# Dependence of the mean nearest-neighbour distance of Na6BiSb (P-6m2) on the strain along [0001] under uniaxial stress

Calculations with PBEsol, performed in GPAW 26.7.0, are used to find the strain along [0001] under uniaxial stress at which Na6BiSb (P-6m2) has a mean nearest-neighbour distance of 3.1333 Å, allowing a deviation of 0.0020 Å. Calculations are available only at the settings -1, 0, +1 and +2 %.

Starting at -1 %, the calculation produces 3.1061 Å. At this stage the value was too low. It is known that stretching a crystal usually moves its atoms apart. The search therefore turned to 0 %, and the result was 3.1204 Å. The last two results, joined by a straight line, point to about +0.9 %. Since the nearest available setting is +1 %, the next run is made there. It gives 3.1344 Å. This meets the target of 3.1333 Å within the tolerance, and the search concludes after three runs.